The question was at which biaxial strain in the (001) plane the band gap of HfSiGe2O8 (Pm) reaches 2.465 eV, within 0.007 eV. We answered it with r2SCAN+rVV10 calculations in the unnamed plane-wave code. The crystal structures had been relaxed with PBEsol before these calculations. Only the settings -1.6, -0.8, 0, +0.8 and +1.6 % were available for the runs.

The first run, at 0 %, gave 2.495 eV.

The value was above the target. Since the direction was not yet known, we tried -0.8 % next and got 2.525 eV.

The last two runs, joined by a straight line, pointed to about +0.80 %. The next run was at +0.8 %, the nearest available setting, and gave 2.465 eV.

This was close enough to 2.465 eV, which ended the search after three runs.